Searching crystals of space group Cm for a target minimum direct gap

The search covers 11 crystals of space group Cm, looking for a minimum direct gap of 0.417 eV with a tolerance of 0.060 eV. Each candidate is calculated separately with PBE in GPAW.

The table below lists the formation energy of every candidate, taken from earlier calculations.

```
candidate    formation energy (eV/atom)
ZnCd3S4                          -0.686
TaNbS5                           -0.703
Zn4TeSe3                         -0.635
Si7Ge8Sn                          0.049
Cs2Na2Sb2O5                      -1.461
ZnCdSn4O6                        -1.180
Zn2Cd2HgS5                       -0.616
AlGa3O6                          -2.069
Si9Ge5                            0.023
TiSiC2                           -0.121
MgZn5O6                          -1.622
```

Within crystals of space group Cm, those with a higher formation energy have mostly shown a smaller minimum direct gap in earlier results, and the selection follows this rule. The search opens with AlGa3O6, at 2.223 eV. Since the result exceeds the target, the next choice is TiSiC2, whose formation energy of -0.121 eV/atom is higher. It yields 1.016 eV. This is too high, so a crystal with a higher formation energy is next: Si7Ge8Sn, with 0.049 eV/atom. It gives 0.403 eV. This crystal meets the target of 0.417 eV, so the search ends after three runs.